Finding the share of Si replaced by Sn that gives Si (diamond) a chosen band gap

The band gap of Si (diamond) is to be brought to 0.263 eV, within 0.060 eV, by varying the share of Si replaced by Sn. Each run is an HSE06 calculation in VASP. Structures had been relaxed with PBE before these calculations. The accessible settings are limited to 0, 37.5, 62.5 and 75 %.

The search starts at 37.5 %, which gives 0.921 eV. Since the value is too high and the direction is not yet known, the next run is at 75 %. It gives 0.000 eV. The last two runs give a linear estimate of about 64 %. At 62.5 %, the nearest available setting, the result is 0.237 eV. This lies within the tolerance of the target, so no further run is needed. Total: three runs.